### Finding the share of S replaced by Se at which Na3SbS4 (I-43m) reaches a chosen lattice parameter a

To see at which share of S replaced by Se Na3SbS4 (I-43m) attains a lattice parameter a of 7.46 Å, within 0.02 Å, we run a sequence of calculations with PET-OMat-S in UPET 0.3.1. The calculations are limited to a fixed set of settings, namely 0, 25, 50, 75 and 100 %, and no values in between are available.

A first run at 75 % yields 7.51 Å.

The result lies above the target, and one run alone does not tell us the direction. At 50 % we get 7.46 Å.

The result is close enough to the target of 7.46 Å, and no further runs are needed.